To find a crystal with an ionisation energy of 5.28 eV, within 0.10 eV, among 13 films with (11-20) faces, the candidates are calculated successively with PBE+D3(BJ) in VASP. Prior to these calculations, all structures were relaxed with PBEsol.

Earlier calculations provide the band gap for every candidate, as given in the following table.

```
candidate        crystal structure    film  band gap (eV)
LaAgO2(11-20)                 R-3m   3.8 Å            2.8
GaCuTeS(11-20)                 R3m   4.0 Å            1.7
Ga3SbAs2(11-20)               P3m1   6.2 Å            0.1
AlGa2As3(11-20)               P3m1   4.0 Å            1.7
CuCl(11-20)               wurtzite   9.3 Å            1.3
Al4C3(11-20)                  R-3m   5.0 Å            0.3
CaAlAs(11-20)                 P3m1   9.9 Å            0.3
Al4PN3(11-20)                 P3m1   8.2 Å            1.0
CdZnS2(11-20)                 P3m1   7.9 Å            2.2
Mg2BrCl3(11-20)              P-6m2  10.8 Å            3.0
Zn3SeS2(11-20)                P3m1   7.7 Å            2.3
MgZn3S4(11-20)                P3m1   9.6 Å            2.8
BaSrPI(11-20)                  R3m   6.9 Å            0.7
```

The choice is guided by a trend in earlier results for films with (11-20) faces: those with a larger band gap mostly show a higher ionisation energy. CuCl(11-20) is calculated first and gives 5.17 eV. The result lies below the target. A candidate with a larger band gap is therefore selected, namely GaCuTeS(11-20), at 1.7 eV, and its calculation yields 5.34 eV. This identifies the crystal sought, and the search concludes after two runs.